At which share of In replaced by Ga does ScInN2 (P3m1) have a density of 5.110 g/cm³, within 0.040 g/cm³? The calculations below, done with PBEsol in the unnamed code, answer this. Runs are possible only at 0, 33.3, 66.7 and 100 %.

Run one, at 100 %: 4.650 g/cm³.

With the first run at the limit of the range giving a value that was too low, every remaining setting lies on one side of it. Next in line was 66.7 %, which gave 4.885 g/cm³.

A linear estimate through the last two runs gives about 35 %. 33.3 % is the nearest setting there, with 5.124 g/cm³.

The result is within the tolerance. The search is finished after three runs.